I looked for a crystal among 10 crystals that contain bismuth whose mean nearest-neighbour distance is 3.010 Å to within 0.020 Å, computing one at a time with r2SCAN+D4 in VASP.

The table gives the mean atomic mass, known beforehand for all candidates.

| candidate | structure | mean atomic mass (u) |
|---|---|---|
| Bi4Te4SeS | P2/m | 145.74 |
| RbBi2 | cubic Laves | 167.81 |
| BiSbTe2Se | R3m | 132.98 |
| BiS2 | P6_3/mmc | 91.03 |
| BiSbSe3 | R3m | 113.53 |
| BaBiO3 | C2/m | 78.86 |
| BiSbBr2O2 | Imma | 87.09 |
| Bi2Sb2Te3Se3 | C2/m | 128.12 |
| Bi3SbTe6 | Pm | 151.43 |
| Bi2Te2S | R-3m | 141.04 |

Earlier results for crystals that contain bismuth show that a higher mean atomic mass mostly goes with a larger mean nearest-neighbour distance, which guides the choice here.

1. I started with Bi3SbTe6. Its mean nearest-neighbour distance comes out as 3.061 Å.
2. Too high. A lower mean atomic mass should help, so Bi4Te4SeS (145.74 u) comes next and yields 3.034 Å.
3. Linear estimate: the target sits at a mean atomic mass near 140.68 u. Of the remaining candidates, Bi2Te2S (141.04 u) is closest, giving 3.016 Å.

That is the one, so no further candidates need to be checked.